Goal for MgSe (rock salt): find the share of Mg replaced by Ca at which its Young's modulus reaches 114.3 GPa, within 1.0 GPa. We calculate this with r2SCAN in VASP 6.6.1. The available settings are limited to 0, 25, 50, 75 and 100 %, and the answer must be sought among these.

The first run, at 25 %, gives 103.5 GPa. Too low so far. To see which direction helps, a second run at 0 %: 114.4 GPa. Close enough to 114.3 GPa, so we're done.